The task was to set the biaxial strain in the (010) plane so that NbW2MoSe8 (Pmm2) had a volume per atom of 20.299 Å³, within 0.050 Å³. Calculations with PBE+D3(BJ) in VASP 6.6.1 answered it. The available settings were -1.5, -0.75, 0, +0.75 and +1.5 %. No others could be used.

We started at 0 %. The result was 20.078 Å³.

We had a value that was too low. The physics was clear: stretching a crystal usually gives it more volume. So +0.75 % came next. Its result was 20.324 Å³. The target was 20.299 Å³, and this result fell within the tolerance. The search ended.